Finding the biaxial strain in the (0001) plane that gives RbKAl2Ge2O8 (P3) a chosen density

At what biaxial strain in the (0001) plane does the density of RbKAl2Ge2O8 (P3) reach 3.21 g/cm³, to within 0.01 g/cm³? We answer this with PBE calculations in GPAW 26.7.0. Calculations are available only at 0, +1, +2 and +3 %, so the answer has to be one of these settings.

The search opens with a run at +2 %, which gives 3.15 g/cm³. With the value too low, the relevant fact is that stretching a crystal usually lowers its density. Accordingly the next run uses 0 %, giving 3.26 g/cm³. A linear estimate based on the last two results gives about +0.9 %. The closest setting available is +1 %, and there the result is 3.21 g/cm³. We have thus reached 3.21 g/cm³ within the tolerance, and the search finishes here.